## Screening crystals of space group P3m1 for a given value of minimum optical phonon frequency

Which of 16 crystals of space group P3m1 has a minimum optical phonon frequency of 50.47 cm⁻¹, within 4.00 cm⁻¹? The minimum optical phonon frequency is calculated with PET-OMat-S in UPET, one candidate at a time.

For each candidate, the bulk modulus is already known from earlier calculations and is given below.

<table>
<tr><th>candidate</th><th>bulk modulus (GPa)</th></tr>
<tr><td>Hf4TiNbN6</td><td>258.1</td></tr>
<tr><td>In3Bi2P</td><td>33.8</td></tr>
<tr><td>Cs3SbAsCl9</td><td>9.8</td></tr>
<tr><td>Ta2CrMoN4</td><td>212.1</td></tr>
<tr><td>Si7PbC8</td><td>181.7</td></tr>
<tr><td>FeNi2Ir3</td><td>269.8</td></tr>
<tr><td>CoNiMo</td><td>193.9</td></tr>
<tr><td>TaCr3CN3</td><td>276.9</td></tr>
<tr><td>Al3CoCu</td><td>119.6</td></tr>
<tr><td>Cd5HgTeSe5</td><td>41.3</td></tr>
<tr><td>Si2Ge3Sn3</td><td>48.9</td></tr>
<tr><td>VInSnC</td><td>60.4</td></tr>
<tr><td>Co2NiRh</td><td>193.3</td></tr>
<tr><td>ZrTaC</td><td>166.5</td></tr>
<tr><td>AlIn2BAs4</td><td>60.8</td></tr>
<tr><td>Hg3SeS2</td><td>45.7</td></tr>
</table>

Since earlier results for crystals of space group P3m1 show a higher bulk modulus mostly going with a higher minimum optical phonon frequency, the bulk modulus is used to guide the choice.

The first candidate is Al3CoCu, and its minimum optical phonon frequency comes out as 168.05 cm⁻¹.

With the value too high, a candidate with a lower bulk modulus follows. Cs3SbAsCl9, whose bulk modulus is 9.8 GPa, gives 21.01 cm⁻¹.

The last two results, joined by a straight line, point to a bulk modulus of about 31.8 GPa. Running In3Bi2P (33.8 GPa), the nearest remaining, gives 17.94 cm⁻¹.

The rule of thumb does not hold for In3Bi2P, whose result moved away from the target. Other factors besides the bulk modulus play a part, and the search goes on. With the value too low, a candidate with a higher bulk modulus follows. VInSnC, whose bulk modulus is 60.4 GPa, gives 50.12 cm⁻¹.

With this, the search has found the crystal it was looking for after four runs.